Calculations with PBEsol in the unnamed plane-wave code determine the biaxial strain in the plane normal to [111] at which K2S (antifluorite) has a volume per atom of 32.18 Å³, to within 0.06 Å³. The available settings are limited to -2.5, -2.08, -1.25, -0.42, 0, +0.42, +0.83, +1.25, +1.67 and +2.5 %.

Run 1 at 0 % yields 32.90 Å³. The last result was too high. Given that stretching a crystal usually gives it more volume, -2.08 % is chosen next. It yields 32.15 Å³. The target is 32.18 Å³, and this result is within tolerance. The search ends after two runs. Interpolating between the runs gives about -1.997 % for exactly 32.18 Å³.